At which volume per atom does the pressure of AlN (zinc blende) reach 12 GPa, within 1 GPa? B3LYP5 calculations in the unnamed code answer this. The entries for this crystal cover 9.792, 10.001, 10.417 and 10.626 Å³ and no other settings.

The search begins at 10.417 Å³ with a result of 3 GPa. The value so far is too low. Since a smaller volume means a higher pressure, the next run uses 10.001 Å³, which gives 12 GPa. This value is close enough to 12 GPa, so no further runs are needed. Total: two runs.